Using TPSS in VASP, I search for the thickness of a film with (110) faces at which the band gap of GaSb (zinc blende) equals 0.421 eV, within 0.005 eV. For the structures themselves I relied on a prior relaxation with PBE. The settings at which I am able to carry out runs are 4.4, 8.8, 13.2 and 17.6 Å.

A run at 13.2 Å comes first, and it yields 0.437 eV. The value is too high. With only one run I cannot tell in which direction to move, so I try 4.4 Å next and obtain 0.988 eV. Since the last step took me further from the target, the next run is at 17.6 Å, on the other side. It yields 0.424 eV. This is within the tolerance, so the search ends here.